Target: band gap of GeC (wurtzite) equal to 2.76 eV, tolerance 0.01 eV. Variable: thickness of a hydrogen-capped film with (10-10) faces. Method: revPBE+D3(BJ). Program: CP2K. The geometries are those obtained from an earlier relaxation with PBE. Runs are available only at the following settings: 8.4, 11.3, 14.1 and 16.9 Å.

The first run is made at 11.3 Å and gives 2.83 eV.

Result too high. To establish the direction, the next run is at 14.1 Å: 2.76 eV.

This is within the tolerance, and the search ends.